Looking for the strain along [010] under uniaxial stress that gives HfTiO4 (Pmmm) the wanted transverse strain

This search looks for the strain along [010] under uniaxial stress that brings the transverse strain of HfTiO4 (Pmmm) to −0.191 % (tolerance 0.020 %). Calculations use r2SCAN in VASP. The available settings are limited to -1.5, -0.75, +0.75 and +1.5 %, and the answer must be sought among these.

The first run, at −0.75 %, gives 0.103 %. The value so far is too high. Since a crystal that is stretched in one direction usually shrinks across it, the next run uses +0.75 %, which gives −0.097 %. A straight line through the last two runs hits the target at about +1.46 %. The nearest available setting is +1.5 %, which gives −0.188 %. That matches −0.191 % within the tolerance. Search finished.